Which of 11 crystals that contain sulfur has a minimum direct gap of 3.1 eV, within 0.1 eV? We calculate the minimum direct gap for one candidate at a time with HLE17 in VASP. All structures used here had first been relaxed with HSE06. The table below lists the known mean atomic mass of each candidate.

| candidate | structure | mean atomic mass (u) |
|---|---|---|
| Zn3Hg2Se4S | R3m | 95 |
| Al2Ag2SeS3 | C2 | 56 |
| GeS2 | I-42d | 46 |
| Zn3Be2Se4S | R3m | 56 |
| Al2Cu2SeS3 | C2 | 45 |
| Al2Au2SeS3 | C2 | 78 |
| Zn3Cd2Se4S | R3m | 77 |
| ZnCu2SiS4 | Pmn2_1 | 44 |
| Mg2Zn3Se4S | R3m | 59 |
| AlCu2BS4 | I-4 | 37 |
| CdCu2SiS4 | Pmn2_1 | 49 |

Earlier results for crystals that contain sulfur show that those with a higher mean atomic mass mostly have a smaller minimum direct gap, and we use this to guide the choice.

CdCu2SiS4 goes first, with a minimum direct gap of 2.0 eV. The result is below the target, so we pick a crystal with a lower mean atomic mass. AlCu2BS4, at 37 u, gives 3.1 eV. With this result inside the tolerance, the search has found its crystal after two runs.